**Adjusting biaxial strain in the (100) plane to reach a set band gap for Ga2O3 (C2/m)**

Calculations with optB86b-vdW in VASP are used to find the biaxial strain in the (100) plane at which the band gap of Ga2O3 (C2/m) equals 2.225 eV to within 0.010 eV. The crystal structures were relaxed with r2SCAN beforehand. Only -2.4, -1.2, 0, +1.2 and +2.4 % are available as settings for the runs.

The initial calculation is made at 0 % and returns 2.369 eV. The result lies above the target. A second run at +1.2 % is made to find the direction and yields 2.295 eV. The last two runs, joined by a straight line, point to roughly +2.3 %. Run at +2.4 %: 2.220 eV. This is within tolerance of the target, and the search ends.

The following table records each of the runs above in the sequence in which they were made.

| strain (%) | band gap (eV) |
|---|---|
| 0 | 2.369 |
| 1.2 | 2.295 |
| 2.4 | 2.220 |